The share of P replaced by S at which CaCd2P2 (P-3m1) reaches a given maximum gap near the Fermi level

For CaCd2P2 (P-3m1), the question is which share of P replaced by S brings the maximum gap near the Fermi level to 1.181 eV, within 0.030 eV. Runs with r2SCAN in Quantum ESPRESSO settle it. We are restricted to the settings 0, 8.33, 16.67 and 25 %, since these are the only ones for which calculations can be run.

A first calculation at 25 % yields 0.505 eV. Because the opening run used a setting at the end of the range and fell short, every remaining candidate lies on a single side of it. We take 8.33 % next and obtain 1.008 eV. By a linear estimate from the two latest runs the target lies at about 2.6 %, so the next run is made at 0 %, the nearest setting available. It gives 1.169 eV. With this result inside the tolerance, the search is complete. It took three runs.

It is useful to see the whole sequence at once, and the table below gives each run in the order in which it was made.

| share replaced (%) | max. gap near the Fermi level (eV) |
|---|---|
| 25 | 0.505 |
| 8.33 | 1.008 |
| 0 | 1.169 |